Using LDA in GPAW, we calculate the work function of 11 films that contain gallium one by one until a value of 4.68 eV, within 0.05 eV, turns up. Earlier calculations give the following values of mean nearest-neighbour distance for the candidates:

| candidate | crystal structure | film | mean nearest-neighbour distance (Å) |
|---|---|---|---|
| TiNbGa2(110) | Pmmm | 6.8 Å | 2.71 |
| Ga2InAs3(010) | Imm2 | 6.1 Å | 2.46 |
| LaGa3Pd(100) | I-4m2 | 6.3 Å | 2.60 |
| BeGaAgS3(100) | P-1 | 4.9 Å | 2.18 |
| YTi2Ga4(101) | I4/mmm | 12.5 Å | 2.62 |
| MnCrGa2(110) | Heusler | 6.2 Å | 2.50 |
| GaBSbAs(11-20) | R3m | 5.7 Å | 2.18 |
| YMgGa(10-10) | P-62m | 18.5 Å | 2.82 |
| Ga2GeTe(11-20) | R3m | 6.2 Å | 2.50 |
| NaZn2Ga2(100) | I4/mmm | 4.0 Å | 2.56 |
| MnGaSn(100) | P4/nmm | 6.1 Å | 2.52 |

We choose candidates with one rule in mind: in earlier results for films that contain gallium, those with a larger mean nearest-neighbour distance mostly had a smaller work function.

The first candidate is BeGaAgS3(100), with a work function of 5.39 eV.

That result is too high, so a crystal with a larger mean nearest-neighbour distance comes next: Ga2InAs3(010), whose mean nearest-neighbour distance is 2.46 Å. It gives 5.17 eV.

The value is above the target. A larger mean nearest-neighbour distance is therefore sought, and YTi2Ga4(101) (2.62 Å) is calculated next, giving 4.66 eV.

This crystal meets the target, and the search ends after three runs.